The lattice parameter a of ZnPbSe2 (R3m) is to be brought to 3.9230 Å, within 0.0070 Å, by adjusting the pressure. All runs use PBEsol in GPAW. Results can be obtained at 0, 1.5, 3 and 4.5 GPa. Intermediate or additional settings are not available.

The first run, at 0 GPa, gives 4.0567 Å.

At this stage the result is too high. It is known that pressure usually shortens the lattice parameters. The search therefore moves to 1.5 GPa, where the value is 4.0078 Å.

A straight line through the last two runs reaches the target at about 4.1 GPa. The nearest available setting, 4.5 GPa, gives 3.9191 Å.

With this result inside the tolerance, the search stops.